We want the lattice parameter a of Al6Cu2Ru (I4/mmm) to come to 4.0607 Å, within 0.0030 Å, by changing the pressure. Calculations with vdW-DF-cx in SIESTA show when it does. Keep in mind that runs can be done at 0, 1.5, 3 and 4.5 GPa and nowhere in between.

At 4.5 GPa, the first result is 4.0428 Å. Because pressure usually shortens the lattice parameters, a value that is too low points to 1.5 GPa. That run gives 4.0804 Å. Draw a straight line through the last two results: it hits the target near 3.1 GPa. The nearest setting we can use is 3 GPa, and it gives 4.0616 Å. This is within the tolerance, so the search stops here.

The runs described above appear below in the same order as they were made.

| pressure (GPa) | a (Å) |
|---|---|
| 4.5 | 4.0428 |
| 1.5 | 4.0804 |
| 3 | 4.0616 |